Out of 9 crystals that contain titanium, we want the one with a density of states near the Fermi level of 0.648 states/eV per atom, give or take 0.020 states/eV per atom. Each candidate gets its own PBE+D2 run in Quantum ESPRESSO 7.5. The structures weren't relaxed with the same method. That was done beforehand with PBE. The table lists the mean atomic mass for each candidate. We have those numbers already.

```
candidate	structure	mean atomic mass (u)
Ti2MnFe	P4/mmm	51.63
TiAlMo6	Pm-3	81.32
TiAlCo2	P4/mmm	48.18
TiMoN2	P-6m2	42.96
TiNbRu2	Pmma	85.73
TiMoH	Cm	48.27
TiNbCN	R3m	41.70
TiSi	Pnma	37.98
TiMo7	P2/m	89.94
```

Earlier results on crystals that contain titanium tell us something. Mean atomic masses and densities of states near the Fermi level mostly rise together there. A higher mean atomic mass points to a higher density of states near the Fermi level. That guides the search.

The first run is TiAlCo2, and it gives 0.547 states/eV per atom.

That's below the target. We go for a higher mean atomic mass: Ti2MnFe, with 51.63 u. Result: 0.620 states/eV per atom.

Too low. So next we want a higher mean atomic mass. That's TiNbRu2, at 85.73 u. It gives 0.661 states/eV per atom.

This crystal fits. The search ends here.